To find where the volume per atom of Al4Ni3Pt (Pm) equals 12.79 Å³ within 0.01 Å³, we vary the strain along [010] under uniaxial stress and calculate each setting with PBEsol in VASP. We compute this quantity only at 0, +1, +2 and +3 %.

At 0 %, the calculation yields 12.64 Å³.

So far the value is too low. The known trend that stretching a crystal usually gives it more volume points toward +2 %, and the run there produces 12.74 Å³.

The straight line through the two most recent points crosses the target at roughly +3.0 %. Running at +3 %, as close as the settings allow, gives 12.79 Å³.

This run satisfies the tolerance and completes the search.